**Identifying a crystal with a target Debye temperature among crystals that contain arsenic**

We sought, among 14 crystals that contain arsenic, a crystal with a Debye temperature of 291.91 K to within 6.00 K. Candidates were calculated one after another with GFN1-xTB using tblite.

Earlier calculations provide the mean nearest-neighbour distance for all candidates, as summarised below.

| candidate | mean nearest-neighbour distance (Å) |
|---|---|
| Al2Ga2InAs2P3 (Cm) | 2.404 |
| Al5InAs5P (Cm) | 2.396 |
| Al4As3P (I-42m) | 2.386 |
| AlIn6As2P5 (R3m) | 2.548 |
| In3AsP2 (Cm) | 2.587 |
| In4AsP3 (I-42m) | 2.588 |
| GaInAsP (P3m1) | 2.478 |
| GaInAs2 (P3m1) | 2.516 |
| Ga6As5N (P3m1) | 2.378 |
| In4AsP3 (Cm) | 2.586 |
| Al2AsP (P3m1) | 2.388 |
| Al5As2P3 (Imm2) | 2.387 |
| Ga5As4P (I-4) | 2.472 |
| In3AsP2 (P6_3mc) | 2.590 |

Earlier results for crystals that contain arsenic show that those with a larger mean nearest-neighbour distance mostly have a lower Debye temperature. This trend was used to guide the choice among the candidates. The search started with Al4As3P, whose Debye temperature comes out as 354.02 K. The value lies above the target. The next candidate, GaInAsP, has a larger mean nearest-neighbour distance of 2.478 Å and gives 268.95 K. Linear estimation from the two most recent results points to a mean nearest-neighbour distance of about 2.453 Å. Among the remaining crystals, Ga5As4P, with 2.472 Å, is closest and gave 291.40 K. The result lies within the tolerance, and this crystal is therefore the one sought.